The search concerns InAlN2 (R3m): which biaxial strain in the (0001) plane gives a mean nearest-neighbour distance of 1.9308 Å, within 0.0020 Å? It is carried out with PBEsol in VASP 6.6.1. Calculations are possible at -3, -1.5, 0, +1.5 and +3 % and at no other setting.

The first run is made at 0 %. Result: 1.9511 Å. So far the result is too high. It is known that stretching a crystal usually moves its atoms apart. The next setting was therefore -1.5 %, which gave 1.9408 Å. A straight line through the two latest results meets the target at about -3.0 %. The setting -3 % is taken as nearest and gives 1.9306 Å. This is close enough to the target. The search was completed in three runs.